Objective: one of 13 crystals that contain platinum with a mean nearest-neighbour distance of 2.44 Å, to within 0.01 Å. Method: PBEsol in the unnamed plane-wave code, one candidate per run. The mean atomic mass of each candidate is known beforehand and listed below.

```
candidate,mean atomic mass (u)
Pt3Rh (Cmmm),172.04
PtSi (Pnma),111.58
Fe2PtSn (F-43m),106.37
Pt2SnBi (P-6m2),179.46
PdPt3Se8 (R-3),110.29
TiAgPt2 (P-6m2),136.47
Y2Pt2GeSn (P-4m2),126.55
Mn2PtRuSb2 (Pmn2_1),108.26
TaPt2 (I4/mmm),190.37
Al10Co3PtRh (Pm),49.64
PtRhRu2 (P4mm),125.03
Cd8Cu3Pt (Pm-3m),107.08
Fe2Ni5Pt (P4/mmm),75.03
```

Previous results for crystals that contain platinum establish a tendency for the mean nearest-neighbour distance to be larger where the mean atomic mass is higher. The search makes use of this.

The first candidate, Pt3Rh, gives a mean nearest-neighbour distance of 2.75 Å. The next candidate, Fe2Ni5Pt, has a lower mean atomic mass of 75.03 u, chosen because the last result was too high. Its result is 2.48 Å. The last two points, taken as linear, give a mean atomic mass of about 60.66 u for the target. The nearest remaining candidate, Al10Co3PtRh with 49.64 u, gives 2.44 Å. The crystal therefore matches the target of 2.44 Å within tolerance, after three runs.